We look for the biaxial strain in the (0001) plane at which WMo3Se4S4 (P3m1) has a strain normal to the plane of −0.7 %, within 0.1 %, and run MACE-MPA-0+D3(BJ) calculations in MACE 0.3.16 to find it. We can run the calculations only at -2, -1, +1 and +2 %.

We start at +1 % and get −0.5 %. So far the result is too high. We know that a crystal that is stretched in a plane usually gets thinner across it, so the next run uses +2 % and gives −1.0 %. Our runs at +1 % and +2 % enclose −0.7 %, but both miss it by more than the tolerance, and no setting lies between them. We therefore report +1 % as the closest, with −0.5 %. A linear estimate places −0.7 % at about +1.4 %.